Target: a formation energy of -0.29 eV/atom within 0.04 eV/atom. Candidates: 12 crystals that contain indium. Calculations: PBEsol, VASP 6.6.1, one at a time. For each candidate, the volume per atom is already available from earlier calculations:

| candidate | structure | volume per atom (Å³) |
|---|---|---|
| LaIn2SiGe | I4mm | 23.4 |
| InAu3 | Fm-3m | 18.0 |
| AlGa4InN6 | Cm | 11.8 |
| MgIn2Pb | P6_3/mmc | 28.0 |
| GaIn3Cu4O8 | C2/m | 13.0 |
| In2AuSn2 | Fmm2 | 23.9 |
| In2AuSn2Sb | R3m | 26.9 |
| AlGaIn2As2P2 | Fmm2 | 24.0 |
| AlGa9In2N12 | P31m | 11.9 |
| LuIn2Ge | P4/mmm | 21.6 |
| Al5Ga3In2N10 | Pm | 9.5 |
| Y2Al3InN6 | C2/m | 11.0 |

The choice is guided by earlier results for crystals that contain indium, in which those with a larger volume per atom mostly also have a higher formation energy.

Run 1, In2AuSn2Sb: -0.05 eV/atom.

Since the last result is too high, the next candidate has a smaller volume per atom: LaIn2SiGe, at 23.4 Å³, giving -0.27 eV/atom.

This crystal is the one sought, and the search ends.